The task is to find a crystal among 8 palladium-doped crystals whose substitution energy is 4.03 eV. A deviation of 0.20 eV is allowed. We calculate one candidate after another with PBEsol in the unnamed plane-wave code. We start from known values. The table shows the distance to the site's neighbours of each candidate, taken from earlier calculations.

| candidate | crystal structure | defect | mean distance to neighbours (Å) |
|---|---|---|---|
| AlInIr6 | P4/mmm | Pd-doped, cell of 32 atoms | 2.7911 |
| BaPtSi3 | I4mm | Pd-doped, cell of 25 atoms | 2.4823 |
| Ni3Si | Cu3Au type | Pd-doped, cell of 32 atoms | 2.5117 |
| Nb | bcc | Pd-doped, cell of 32 atoms | 2.8329 |
| AlRu | CsCl type | Pd-doped, cell of 32 atoms | 2.6199 |
| NbN | NiAs type | Pd-doped, cell of 36 atoms | 2.3525 |
| Pt3Rh | P4/mmm | Pd-doped, +2.4% biaxial strain in the (001) plane, cell of 32 atoms | 2.7616 |
| Y2O3 | Ia-3 | Pd-doped, cell of 40 atoms | 2.1823 |

The choice is guided by earlier results for palladium-doped crystals. In those, the distance to the site's neighbours and the substitution energy mostly move in opposite directions. A larger distance to the site's neighbours therefore points to a lower substitution energy.

First comes Pd-doped Pt3Rh. The calculated substitution energy is 0.04 eV. We are below the target. Next is Pd-doped Ni3Si, with a smaller distance to the site's neighbours of 2.5117 Å. Its result is 0.43 eV. The result is below the target. The next candidate should have a smaller distance to the site's neighbours. We take Pd-doped Y2O3, whose distance to the site's neighbours is 2.1823 Å. It gives 9.19 eV. A linear estimate from the last two results points to a distance to the site's neighbours near 2.3763 Å. The closest remaining candidate is Pd-doped NbN (2.3525 Å). The result is 3.95 eV. This crystal meets the tolerance. The search ends after four runs.